Point defects in crystals that contain zinc screened for maximum gap near the Fermi level

I used HSE06 in the unnamed code to find which of 13 point defects in crystals that contain zinc reaches a maximum gap near the Fermi level of 4.9 eV. The tolerance was 0.1 eV, and each run covered one candidate.

Here is the distance to the site's neighbours of each candidate, taken from earlier calculations.

```json
[
  {"candidate": "ZnSnO3", "crystal structure": "R-3", "defect": "7.14% Ta", "mean distance to neighbours (Å)": 2.0010},
  {"candidate": "ZrZnN2", "crystal structure": "P3m1", "defect": "Si-doped, cell of 36 atoms", "mean distance to neighbours (Å)": 2.5144},
  {"candidate": "ZnSiN2", "crystal structure": "Pna2_1", "defect": "Sb-doped, cell of 32 atoms", "mean distance to neighbours (Å)": 2.0422},
  {"candidate": "ZnCu2SiSe4", "crystal structure": "Pmn2_1", "defect": "25% Cd", "mean distance to neighbours (Å)": 2.6451},
  {"candidate": "Zn2AlCuTe4", "crystal structure": "I-42m", "defect": "Sn-doped, cell of 40 atoms", "mean distance to neighbours (Å)": 2.9015},
  {"candidate": "ZnGa2S4", "crystal structure": "P-42m", "defect": "As-doped, cell of 28 atoms", "mean distance to neighbours (Å)": 2.4237},
  {"candidate": "ZnO", "crystal structure": "zinc blende", "defect": "12.5% Pb", "mean distance to neighbours (Å)": 2.2496},
  {"candidate": "Zn3P2", "crystal structure": "P4_2/nmc", "defect": "Ga-doped, cell of 40 atoms", "mean distance to neighbours (Å)": 2.4385},
  {"candidate": "Zn2BiSbO6", "crystal structure": "R-3", "defect": "Se-doped, cell of 30 atoms", "mean distance to neighbours (Å)": 2.6093},
  {"candidate": "ZnAl2O4", "crystal structure": "spinel", "defect": "Co-doped, cell of 28 atoms", "mean distance to neighbours (Å)": 1.9557},
  {"candidate": "ZnCdSi2As4", "crystal structure": "I-4", "defect": "Hg-doped, cell of 64 atoms", "mean distance to neighbours (Å)": 2.6305},
  {"candidate": "ZnWO4", "crystal structure": "P2/c", "defect": "Hf-doped, cell of 24 atoms", "mean distance to neighbours (Å)": 2.0877},
  {"candidate": "Zn2PN3", "crystal structure": "Cmc2_1", "defect": "25% Hg", "mean distance to neighbours (Å)": 2.2819}
]
```

Earlier results for point defects in crystals that contain zinc show that those with a larger distance to the site's neighbours mostly have a smaller maximum gap near the Fermi level. I used that to choose among the candidates.

The first candidate is Se-doped Zn2BiSbO6. Its maximum gap near the Fermi level comes out as 3.7 eV. The value is too low. Next came As-doped ZnGa2S4, with a smaller distance to the site's neighbours of 2.4237 Å. That gives 1.5 eV. As-doped ZnGa2S4 took the result further from the target. That shows the distance to the site's neighbours is only a rough guide. To bring the value up, a candidate with a smaller distance to the site's neighbours was needed. The choice was Co-doped ZnAl2O4, at 1.9557 Å, and its result was 4.9 eV. That matches the target of 4.9 eV. The search ends with this crystal, after three runs.